Calculations with LDA in SIESTA are used to find the pressure that brings the volume per atom of RuBiO3 (P4mm) to 11.19 Å³ within 0.05 Å³. Only the following settings can be evaluated: 0, 5, 10 and 20 GPa.

The search begins at 0 GPa, which gives 12.30 Å³.

With the result too high, the next setting is chosen on the side indicated by physics: pressure lowers the volume per atom. The run at 5 GPa returns 11.96 Å³.

A straight line through the last two runs reaches the target at about 16.3 GPa. The nearest available setting is 20 GPa, which gives 11.21 Å³.

The result agrees with the target of 11.19 Å³ within the tolerance, so no further runs are needed.